The aim is the biaxial strain in the (001) plane at which TiRu (CsCl type) has a Fermi velocity of 7.550 ×10⁵ m/s (tolerance 0.006 ×10⁵ m/s). Runs were done with r2SCAN in VASP 6.6.1. The setting can only take the values -2.4, -1.6, -0.8 and 0 %.

I began at 0 % and got 7.472 ×10⁵ m/s. Result of the first run is too low, and it was taken at the outermost setting. The search therefore continues on the only side left, with -1.6 %, giving 7.591 ×10⁵ m/s.

From a linear estimate the target lies at about -1.05 %, so next is -0.8 %, the closest available. It gives 7.550 ×10⁵ m/s. That is within the tolerance of the target, so the search stops here after three runs.